**Screening crystals of space group P-4m2 by volume per atom**

The search covers 12 crystals of space group P-4m2. The goal is a volume per atom of 27.212 Å³, within 0.700 Å³. Each candidate is calculated in turn with SevenNet-l3i5 in SevenNet.

For all candidates the mean atomic mass is known in advance.

| candidate | mean atomic mass (u) |
|---|---|
| CdSnAs2 | 95 |
| HfGeO4 | 53 |
| Gd2I2NCl | 103 |
| Ga4BiP3 | 73 |
| Ga4BiSb3 | 107 |
| LiCuPbN2 | 61 |
| Ga4BiAs3 | 89 |
| Au8Ge3Pb | 167 |
| ZrTiS4 | 45 |
| GaAlAs2 | 62 |
| MgZnTe2 | 86 |
| FeCoNi3Pd3 | 76 |

Among crystals of space group P-4m2, those with a higher mean atomic mass mostly have a larger volume per atom. Earlier results show this. The search uses it. The search starts with GaAlAs2, whose volume per atom is 23.796 Å³. The value is too low. So the next pick is FeCoNi3Pd3, whose mean atomic mass is higher, at 76 u. It gives 12.841 Å³. This is a step away from the target, contrary to the rule of thumb. The mean atomic mass of FeCoNi3Pd3 did not predict it well. The search continues. We are below the target and move to Ga4BiSb3, whose mean atomic mass of 107 u is higher. This gives 30.550 Å³. Joining the last two results with a straight line gives a target mean atomic mass of about 101 u. Next is Gd2I2NCl, the closest left at 103 u. It gives 26.875 Å³. This crystal meets the target of 27.212 Å³. The search stops here.